To find the thickness of a film with (001) faces at which the electron affinity of CaSe (rock salt) is 2.47 eV, within 0.01 eV, I ran a series of calculations with PBE in VASP. Runs are possible only at 5.9, 8.8, 11.8 and 14.7 Å, so that is the set of settings to choose from.

At 11.8 Å, the first calculation came out at 2.59 eV. The value was too high. A single run says nothing about the direction, so the second run went to 8.8 Å, where the result was 2.50 eV. That step went the right way but not far enough, so I went further on to 5.9 Å, which gave 2.47 eV. Since this lies within the tolerance, the search was complete after three runs.